Finding the biaxial strain in its plane that gives W2TeSe3 (single layer) a chosen effective electron mass

For W2TeSe3 (single layer), the question is at which biaxial strain in its plane the effective electron mass reaches 0.303 mₑ, within 0.005 mₑ. Calculations with PBE in VASP answer it one run at a time. Only the following settings can be computed: 0, +0.8, +1.6 and +3.2 %.

A first calculation at +0.8 % yields 0.352 mₑ. That is too high, and a single run does not show which way to move, so a second run is made at +1.6 %. It gives 0.328 mₑ.

The last two points, joined by a straight line, suggest about +2.43 %. So the next run is at +3.2 %, the nearest setting, with a result of 0.306 mₑ. The value now falls within the accepted range around the target, so the search is complete after three runs.